The question for Ti2MnSnO6 (R3) is at which biaxial strain in the (0001) plane its mean nearest-neighbour distance reaches 1.9803 Å, within 0.0005 Å. We answer it with SevenNet-0 calculations in SevenNet 0.13.0. The calculations can be done at 0, +0.5, +1 and +1.5 % and at no other settings.

A first run at 0 % yields 1.9769 Å. Our current value was too low. Physics helps here: stretching a crystal usually moves its atoms apart. That fixes the side of the next setting, +1 %, and the run there gave 1.9833 Å. The last two runs define a straight line that crosses the target at about +0.53 %. At +0.5 %, the closest setting we can use, the result is 1.9802 Å. That result falls inside the tolerance, and the search ends after three runs.